Using r2SCANh in the unnamed plane-wave code, we compute the band gap of 12 crystals of three elements one by one until a candidate reaches 7.38 eV within 0.20 eV. The crystal structures come from a prior relaxation with r2SCAN. The candidates and their known mean atomic mass are as follows.

```
candidate	mean atomic mass (u)
MgHfO3 (R3c)	50.2
MgTiO3 (R3c)	24.0
Si6GeSn (Cm)	45.0
MgSiO3 (R3c)	20.1
In2GeTe (I-42d)	107.5
AlBiO3 (R3c)	56.8
AlSbO3 (R3m)	39.3
LaAlO3 (R-3c)	42.8
Ga2In3As5 (Imm2)	85.9
GaCuO2 (R-3m)	41.3
YGa4N5 (C2/m)	43.8
Zn2TeSe (I-42d)	84.3
```

The choice of candidates follows a trend seen in earlier results for crystals of three elements. In these, a higher mean atomic mass usually comes with a smaller band gap. GaCuO2 comes first, with a calculated band gap of 2.14 eV. The value falls short of the target. We therefore choose MgSiO3, whose mean atomic mass is lower at 20.1 u, and obtain 7.40 eV. With this result inside the tolerance, the search identifies this crystal and concludes after two runs.